## Share of Se replaced by Te required for a target lattice parameter b in ZrHf2Se5S (Cm)

A target lattice parameter b of 3.7394 Å, with a tolerance of 0.0090 Å, is set for ZrHf2Se5S (Cm). The required share of Se replaced by Te is located by calculations with r2SCAN+D3(BJ) in VASP. Calculations can be carried out at 0, 20, 60, 80 and 100 % and at no other settings.

The initial calculation is performed at 80 % and yields 3.8876 Å. The value exceeds the target. Since the direction is not known from a single run, a second run is made at 20 %, giving 3.7719 Å. The last two runs, joined by a straight line, point to about 3 %. The nearest setting that can be used is 0 %, where 3.7389 Å is found. This is within the tolerance, and the search ends after three runs.